Among 9 crystals of space group I4/mmm that contain copper, one with a longitudinal speed of sound of 5.1 km/s, within 0.1 km/s, was sought. Each candidate was calculated in turn with PET-OMat-S in UPET.

Each candidate's mean nearest-neighbour distance, known from previous calculations, is shown in the table below.

\begin{tabular}{lr}
\hline
candidate & mean nearest-neighbour distance (Å) \\
\hline
Ni2Cu2Ir & 2.51 \\
Cu2Pb & 2.67 \\
NiCuSn & 2.56 \\
CoNi2Cu2 & 2.47 \\
Cu8Pt & 2.54 \\
InNi2Cu & 2.62 \\
Co2Cu & 2.45 \\
CoCu2 & 2.49 \\
Fe2CoCu & 2.49 \\
\hline
\end{tabular}

The candidates were ordered using earlier results for crystals of space group I4/mmm that contain copper: in those, a larger mean nearest-neighbour distance mostly meant a lower longitudinal speed of sound.

1. First, Co2Cu was calculated: 5.5 km/s.
2. Too high, so the search moved to a larger mean nearest-neighbour distance, choosing CoCu2 at 2.49 Å. It gave 5.1 km/s.

Its result matched 5.1 km/s within the tolerance, which made it the crystal looked for.